## Tuning the lattice parameter a of K (bcc) by share of K replaced by W

K (bcc): which share of K replaced by W gives a lattice parameter a of 3.1548 Å, to within 0.0400 Å? Calculations with PBEsol in VASP should answer this. Calculations are limited to the settings 0, 50, 75 and 100 %.

Run 1, at 0 %, gives 5.2115 Å. An end setting was used first and its value is too high. Only one side is left to search, and 50 % comes next, with 3.6036 Å. From a linear estimate the target lies at about 64 %. The run at 75 %, as near as is available, gives 3.2603 Å. The change was in the right direction but too small. Continued to 100 %, which gives 3.1553 Å. Inside the tolerance, so search finished. Total: four runs.